Using PBEsol in Quantum ESPRESSO, we look for the thickness of a film with (001) faces at which MgTa2O6 (P4_2/mnm) reaches a band gap of 1.588 eV, allowing 0.060 eV either way. Only a fixed set of settings is available for runs, namely 4.6, 9.2, 13.8 and 18.4 Å.

The first run, at 18.4 Å, gives 2.737 eV. The first run already used the setting at one end of the range, and the result came out too high. That leaves only the settings on one side, so the next run uses 13.8 Å, which gives 2.712 eV. That moved in the right direction, just not far enough. The next run is at 9.2 Å, with a result of 2.654 eV. The step helped but did not get us there, so we push on to 4.6 Å, which gives 1.618 eV. This falls inside the tolerance, so the search is finished.